To establish the pressure that gives HfV2SiC4 (P3m1) a density of 6.62 g/cm³, within 0.02 g/cm³, a series of r2SCAN calculations is run in VASP 6.6.1. Calculations are available only at 0, 4, 8 and 16 GPa.

A first calculation at 0 GPa yields 6.12 g/cm³. So far the result is too low. It is known that pressure raises the density. The search therefore moves to 8 GPa, and the result there is 6.38 g/cm³. A straight line through the two most recent results suggests the target near 15.4 GPa. The closest available setting is at 16 GPa, and there the value is 6.61 g/cm³. With this result inside the tolerance, the search is complete after three runs.